**Tuning the mean nearest-neighbour distance of BaCaTi2O6 (Fm-3m) by biaxial strain in the (111) plane**

Looking for the biaxial strain in the (111) plane that gives BaCaTi2O6 (Fm-3m) a mean nearest-neighbour distance of 2.1348 Å (within 0.0010 Å). Using r2SCAN in VASP. We can compute at -1.5, -0.75, 0, +0.75 and +1.5 % and at no other settings.

At +1.5 % the value is 2.1401 Å.

The result is too high. From physics, stretching a crystal usually moves its atoms apart. So the search goes to +0.75 %. It gives 2.1346 Å. The result is within the tolerance. The search is finished after two runs.